# Matching a target ionisation energy within films that contain selenium

Which of 12 films that contain selenium has an ionisation energy of 6.33 eV, within 0.06 eV? Ionisation energy is calculated one candidate at a time with HSE03 in VASP. Before these runs, each structure was relaxed with PBE.

Earlier calculations give the band gap of each candidate:

| candidate | crystal structure | film | band gap (eV) |
|---|---|---|---|
| SnPbSeS(11-20) | R3m | 4.3 Å | 1.790 |
| Sb4Te3Se3(110) | C2/m | 14.0 Å | 0.868 |
| AlAgSeS(010) | Cc | 8.3 Å | 2.542 |
| HgCdSe2(11-20) | – | 9 Å, Se at the surface | 1.647 |
| Be3Se2O(11-20) | – | 11 Å, O at the surface | 3.939 |
| Cd2SeS(11-20) | – | 8 Å, Se at the surface | 2.512 |
| Be3Se2S(11-20) | – | 11 Å, S at the surface | 3.833 |
| Pb2SeS(11-20) | R-3m | 4.3 Å | 2.135 |
| BeSe(11-20) | wurtzite | 3.7 Å | 4.558 |
| Hg2SeS(11-20) | P3m1 | 8.7 Å | 1.437 |
| CdHgTeSe(11-20) | – | 9 Å, Te at the surface | 1.719 |
| GePbSe2(110) | P4/mmm | 14.9 Å | 0.766 |

For films that contain selenium, earlier results link a larger band gap mostly to a higher ionisation energy, which guides the next choice. First candidate: Sb4Te3Se3(110), ionisation energy 5.19 eV. That is too low, so the next candidate has a larger band gap: AlAgSeS(010), with 2.542 eV. It gives 6.29 eV. It is within tolerance, so this is the crystal sought.